Minimum direct gap of ZnGeBr6 (R3) as a function of number of layers

The question is this. At what number of layers does the minimum direct gap of ZnGeBr6 (R3) reach 2.445 eV, within 0.008 eV? We answer it with HSE06@PBE calculations in GPAW 26.7.0. The structures were relaxed beforehand with PBE+D3(BJ). Bear in mind that the runs are limited to 1, 2, 3 and 5 layers.

We start at 5 layers. The result is 2.337 eV. Starting at an extreme setting gave a value that was too low. Only one direction is now open. The next run uses 3 layers and returns 2.406 eV. The change was in the right direction but too small. At 2 layers, further along, we get 2.443 eV. The result falls within the tolerance. No further runs are needed.

The table below lists every run described above, in the order in which they were made.

| layers | minimum direct gap (eV) |
|---|---|
| 5 | 2.337 |
| 3 | 2.406 |
| 2 | 2.443 |